**Screening crystals that contain arsenic by minimum direct gap**

There are 10 crystals that contain arsenic to choose from, and the aim is a minimum direct gap of 0.65 eV, within 0.05 eV. Each candidate's minimum direct gap is computed separately at the G0W0@PBE level in VASP. All structures had been relaxed beforehand at the PBEsol level. Each candidate's mean atomic mass is known from the outset and appears in the table that follows.

```
candidate,mean atomic mass (u)
Li3As (P6/mmm),23.94
NaLiAsPN4 (I-4),23.98
AlBAs2 (P3m1),46.91
Al3SbAs2 (Imm2),58.76
Na3As2PBr2 (Fmm2),51.20
LiBeAs (P4/nmm),30.29
PdAs2 (C2/c),85.42
Al2GaSb2As (Imm2),73.69
AlInSbAs (R3m),84.62
Al2Ga2As3P (Cm),56.14
```

Earlier results for crystals that contain arsenic show that those with a higher mean atomic mass mostly have a smaller minimum direct gap, and this guides the choice of candidate.

We begin with Al2GaSb2As, which gives 1.30 eV. The next candidate, AlInSbAs, has a higher mean atomic mass, namely 84.62 u, since the last result was too high. Its value is 0.66 eV. This crystal therefore meets the requirement, and the search is complete.